**A search among crystals of space group P6_3/mmc for a crystal with a given density**

Which of 10 crystals of space group P6_3/mmc has a density of 4.25 g/cm³, within 0.20 g/cm³? We calculate the density one candidate at a time with GFN1-xTB in tblite 0.8.0.

Each candidate's mean atomic mass, already known, appears in the table below.

| candidate | mean atomic mass (u) |
|---|---|
| AlP | 29 |
| SiGe2 | 58 |
| WS2 | 83 |
| SiC | 20 |
| Ti4MoN3 | 41 |
| Co3Si | 51 |
| CuBr | 72 |
| TiN | 31 |
| SiSn | 73 |
| AgCl | 72 |

Earlier results for crystals of space group P6_3/mmc show that those with a higher mean atomic mass mostly have a higher density, and this guided the choice of candidates.

We begin with Ti4MoN3, which gives 5.93 g/cm³. Since the result lies above the target, we turn to a crystal with a lower mean atomic mass, namely SiC (20 u), which yields 2.15 g/cm³. From the last two results, a linear estimate suggests a mean atomic mass of about 32 u. Among the remaining crystals, TiN (31 u) lies nearest and gives 5.23 g/cm³. A straight line through the last two results puts the target at a mean atomic mass of about 28 u. Of the remaining candidates, AlP comes closest (29 u), and it gives 2.29 g/cm³. Taken together, the results so far and the rule that guided the search place the wanted crystal at a mean atomic mass between 29 u and 31 u, yet none of the candidates still untried falls in that interval. The closest result came from TiN, at 5.23 g/cm³, and the search ends here after four runs.